The goal is an effective electron mass of 0.25 mₑ for AgCl (rock salt), give or take 0.01 mₑ. The question is what share of Ag replaced by Li gets there. We use PBEsol calculations in Quantum ESPRESSO to find out. Runs were possible at a fixed set of settings only. These were 0, 25, 50, 75 and 100 %.

We start at 100 %. The result is 0.46 mₑ. With 50 %, the value is 0.29 mₑ. This setting comes next because the first run, at one end of the range, gave a value that was too high. Only one side was left to try. The value moved toward the target but stopped short. The next run, at 0 %, gives 0.25 mₑ. The value is within the tolerance. No further runs are needed.